The question is which pressure brings the volume per atom of YAlO3 (P3m1) to 11.320 Å³, within 0.030 Å³. It is answered by vdW-DF-cx calculations carried out with SIESTA 5.4.2. Runs are available at 0, 2, 4 and 6 GPa and at no intermediate or further settings.

The first run, at 0 GPa, gives 11.729 Å³. So far the result is too high. From physics, pressure lowers the volume per atom. Accordingly, 2 GPa was run next, and it gave 11.510 Å³. A linear estimate from the last two results gives about 3.7 GPa. The closest setting that can be used is 4 GPa, and it gives 11.315 Å³. The result is within the tolerance, which ends the search. In total, three runs were needed.

For reference, the runs described above are collected in the table below in the order in which they were made.

\begin{tabular}{lr}
\hline
pressure (GPa) & volume per atom (Å³) \\
\hline
0 & 11.729 \\
2 & 11.510 \\
4 & 11.315 \\
\hline
\end{tabular}